### A crystal with the wanted estimated Vickers hardness, picked from crystals of three elements

Goal: find which of 11 crystals of three elements has an estimated Vickers hardness of 8.2 GPa, within 0.2 GPa. We calculate the estimated Vickers hardness one candidate at a time with PET-OMAD-S in UPET. Earlier calculations give the mean nearest-neighbour distance for all candidates, collected in this table.

| candidate | structure | mean nearest-neighbour distance (Å) |
|---|---|---|
| Ga3As2P | Imm2 | 2.387 |
| Al3AsN2 | I-4m2 | 2.018 |
| Al2InP3 | I-4m2 | 2.401 |
| AlIn3As4 | P-43m | 2.538 |
| Al3BP4 | P-43m | 2.158 |
| Al2BSb3 | P3m1 | 2.466 |
| In3SbAs2 | Imm2 | 2.666 |
| GeSn2C | P-4m2 | 2.345 |
| Al2GaN3 | I-4m2 | 1.904 |
| Si10SnC | C222 | 2.197 |
| Al2InAs3 | Imm2 | 2.482 |

Among crystals of three elements, a larger mean nearest-neighbour distance mostly goes with a lower estimated Vickers hardness in earlier results. We use that to guide the choice.

Run 1 is Al2InAs3, and the estimated Vickers hardness comes out as 4.6 GPa. Below target. Next is Si10SnC, with a smaller mean nearest-neighbour distance (2.197 Å). Result: 8.2 GPa. That settles it: this is the crystal we were looking for.